Here the goal is a Debye temperature of 191.20 K for Zn4Cd4Te5Se3 (Pm), within 0.50 K, and the setting to vary is share of Zn replaced by Mg. All runs use PET-OMat-S in UPET 0.3.1. As for the grid, it covers 25, 50, 75 and 100 % and nothing in between, since no other settings could be run.

Starting at 50 %, the result is 186.16 K. The result falls short, but one point can't tell which way to move. At 100 %, the second run gives 180.84 K. A straight line through the last two runs reaches the target at about 3 %. The nearest available setting is 25 %, which gives 191.55 K. That is within tolerance of the target, so the search stops here.

Here are all the runs described above, in the order I made them:

| share replaced (%) | elastic Debye temperature (K) |
|---|---|
| 50 | 186.16 |
| 100 | 180.84 |
| 25 | 191.55 |